Using PBEsol in VASP 6.6.1, I searched for the biaxial strain in the (001) plane that gives TaVCu6Se8 (P-4m2) a minimum direct gap of 1.120 eV, within 0.002 eV. I can give results for -2, -1, 0, +1 and +2 % only, since these are the settings at which runs are possible.

My first run is at +1 % and yields 1.056 eV. That is too low, and from one run I cannot tell which way to go, so I make a second run at −1 %. It gives 1.113 eV. That moved in the right direction but fell short, so the next run is at −2 %, further on, with 1.119 eV. It meets the target of 1.120 eV within the tolerance, so I made no further runs.